Which of these 8 crystals that contain iron has a Debye temperature of 367.96 K, to within 6.00 K? To find out, we calculate the Debye temperature for one candidate at a time, using PBEsol in VASP.

Before we start, it helps to look at the known mean atomic mass of each candidate, listed below.

```
candidate,mean atomic mass (u)
Nb3VFe4Sb4 (P-43m),87
FeCoPt (Imm2),103
FeNi (P4/mmm),57
FeAuPt2 (P4/mmm),161
FePd3 (Pmmm),94
HfFe2 (cubic Laves),97
FePd (P4/mmm),81
FeRu3 (Cu3Au type),90
```

Earlier calculations on crystals that contain iron show a trend that guides our choice: crystals of this kind with a higher mean atomic mass mostly have a lower Debye temperature. To begin, we calculate FePd and obtain a Debye temperature of 416.87 K. To bring the value down, a crystal with a higher mean atomic mass is needed. HfFe2, with a mean atomic mass of 97 u, gives 370.32 K. That is within the tolerance, which means we have found the crystal we wanted.